Goal: find which of 8 crystals of space group R3m that contain nitrogen has a Fermi velocity of 7.0 ×10⁵ m/s, within 0.1 ×10⁵ m/s. We calculate the Fermi velocity one candidate at a time with SCAN in VASP 6.6.1. Structures come from an earlier relaxation with PBEsol.

Known mean atomic mass values for the candidates:

```
candidate  mean atomic mass (u)
TaVCN                     64.48
TiNbCN                    41.70
TiVCN                     31.21
TiCrCN                    31.47
TiTaCN                    63.71
TiWCN                     64.43
NaTiBrN                   41.19
ZrTaCN                    74.55
```

For crystals of space group R3m that contain nitrogen, past results show mean atomic mass and Fermi velocity mostly rising together: a higher mean atomic mass, a higher Fermi velocity. That steers the search.

1. Run 1 is TiNbCN, and the Fermi velocity comes out as 6.7 ×10⁵ m/s.
2. Too low, so we chose TiTaCN, with a higher mean atomic mass of 63.71 u. It gives 7.0 ×10⁵ m/s.

This is the crystal we were looking for, found after two runs.